The strain normal to the plane of Zr3Hf (P6_3/mmc) is to be brought to -1.23 %, within 0.10 %, by adjusting the biaxial strain in the (0001) plane. Each setting is calculated with PBEsol using VASP 6.6.1. Calculations are available only at the following settings: -1.6, -0.8, +0.8 and +1.6 %.

Starting at +0.8 %, the result is -0.62 %. It is known that a crystal that is stretched in a plane usually gets thinner across it. With the current value too high, the next run therefore uses +1.6 % and returns -1.22 %. That is close enough to -1.23 %, and no further runs are made. In total two runs were needed.